A crystal with the wanted mean nearest-neighbour distance among crystals that contain carbon

Question: which of 14 crystals that contain carbon reaches a mean nearest-neighbour distance of 2.22 Å, to within 0.02 Å? Candidates are run one after another with PBEsol in CP2K. The candidates and their known values of mean atomic mass are listed below.

| candidate | structure | mean atomic mass (u) |
|---|---|---|
| Ta2VCN2 | Pm | 75.5 |
| GePb3C2 | C222_1 | 119.7 |
| TaWSi2C4 | P3m1 | 58.6 |
| SrHfCO | R3m | 73.5 |
| TaNbPC | P-6m2 | 79.2 |
| ZrC | zinc blende | 51.6 |
| Sn7C | P-43m | 105.4 |
| Ti2AlC | P6_3/mmc | 33.7 |
| LuB2C2 | P4/mbm | 44.1 |
| TaNbCN | P31m | 75.0 |
| ZrTa2SiC4 | P3m1 | 66.2 |
| ZrGeC2 | P3m1 | 47.0 |
| Si5Ge3C4 | Pm | 33.9 |
| HfTa2MoC4 | Pmm2 | 85.5 |

Since earlier results for crystals that contain carbon show a higher mean atomic mass mostly going with a larger mean nearest-neighbour distance, the search follows that pattern when choosing candidates.

First up is TaWSi2C4. Its mean nearest-neighbour distance comes out at 1.94 Å. Since that is too low, we pick HfTa2MoC4, whose mean atomic mass is higher at 85.5 u. Its result is 2.20 Å. This crystal is the one we were after, and the search ends.